## Matching a target maximum zone-centre phonon frequency without LO shift across crystals of space group P4/mmm

The goal is a maximum zone-centre phonon frequency without LO shift of 195.89 cm⁻¹, within 20.00 cm⁻¹, among 16 crystals of space group P4/mmm. We calculate candidates one by one with PET-OMat-S in UPET. The table lists the mean atomic mass of each candidate, which is already known.

| candidate | mean atomic mass (u) |
|---|---|
| NiCu2Pt | 95.22 |
| NiCu2Ag | 73.41 |
| Cs2HgPbBr6 | 115.30 |
| Mn6AlAuC2 | 57.76 |
| Al2PtRh | 87.99 |
| HfCdSeO2 | 80.37 |
| TiMoN2 | 42.96 |
| TaRh6W | 122.78 |
| Ta2PtW | 185.20 |
| NiCu2Ru | 71.71 |
| SrMnNO2 | 37.71 |
| FeNi2Mo | 67.30 |
| Ta6PdPt | 173.40 |
| Mn3Co | 55.94 |
| CuIr | 127.88 |
| Ti3Cu2Mo | 61.11 |

The choice of candidates follows earlier results for crystals of space group P4/mmm, in which those with a higher mean atomic mass mostly show a lower maximum zone-centre phonon frequency without LO shift.

We begin with TaRh6W and obtain a maximum zone-centre phonon frequency without LO shift of 218.20 cm⁻¹. We need a lower result, so we take CuIr, with a higher mean atomic mass of 127.88 u. The calculation gives 235.59 cm⁻¹. The result for CuIr runs against the rule of thumb, so other factors besides the mean atomic mass play a part. Since the value is too high, we try Ta6PdPt, which has a higher mean atomic mass (173.40 u). It gives 178.18 cm⁻¹. This crystal meets the target of 195.89 cm⁻¹, so the search ends after three runs.